This memo tracks a search over 8 crystals of space group R3m that contain selenium. Target minimum direct gap: 0.62 eV, within 0.05 eV. Runs use PBE in FLEUR MaX-R8.1, one crystal at a time. Geometry relaxation was done with a different method, PBEsol, before these calculations.

The search starts from the known mean atomic mass of each crystal, listed here.

| candidate | mean atomic mass (u) |
|---|---|
| Zn5Se4S | 67 |
| Zn2TeSe | 84 |
| Cd2SeS | 84 |
| MgZnSe2 | 62 |
| MgCdSe2 | 74 |
| NaSbSeO | 60 |
| MgHgSe2 | 96 |
| CdPb3Se3S | 125 |

Earlier results on crystals of space group R3m that contain selenium are used here. In that group, the minimum direct gap is mostly smaller where the mean atomic mass is higher.

We start with MgCdSe2. Result: 1.37 eV. The result is above target. We move to a higher mean atomic mass and pick MgHgSe2 (96 u). Result: 0.30 eV. The value falls short. A crystal with a lower mean atomic mass should help. Zn2TeSe, at 84 u, gives 0.61 eV. This is the crystal in question, and the search is done.